### Uniaxial stress of Ti4CN3 (P4/mmm) as a function of strain along [001] under uniaxial stress

This section records a search for the strain along [001] under uniaxial stress at which the uniaxial stress of Ti4CN3 (P4/mmm) equals 4.88 GPa to within 1.00 GPa. All runs used PET-OMAD-S in UPET. My runs can be set up at -2, -1, +1 and +2 % and nowhere else.

At -2 %, the first run gives -11.90 GPa.

The current value is too low. From physics, more stretching needs more tensile stress. The next setting is therefore -1 %, and there the value is -5.55 GPa.

The linear estimate from the last two runs is about +0.6 %. I used +1 %, the nearest setting available, and it gives 5.00 GPa.

This is within the tolerance, so I ended the search here.

For reference, I give every run in the table below, in the order of calculation.

\begin{tabular}{lr}
\hline
strain (\%) & uniaxial stress (GPa) \\
\hline
-2 & -11.90 \\
-1 & -5.55 \\
1 & 5.00 \\
\hline
\end{tabular}